The share of Ge replaced by Si required for the lattice parameter b of PdGe (Pnma) to reach 3.5046 Å, within a tolerance of 0.0030 Å, is located by a series of PET-OMAD-S runs in UPET. The search was confined to the discrete settings 0, 6.25, 12.5 and 25 %.

The search is started at 12.5 %, where 3.5222 Å is obtained. Being too high, this value is followed by a second run at 0 %, which is needed to determine the direction of change and gives 3.5583 Å. As the value moved away from the target, the search is turned around, and the next run at 25 % yields 3.5064 Å. This result is within the tolerance, so the search was concluded.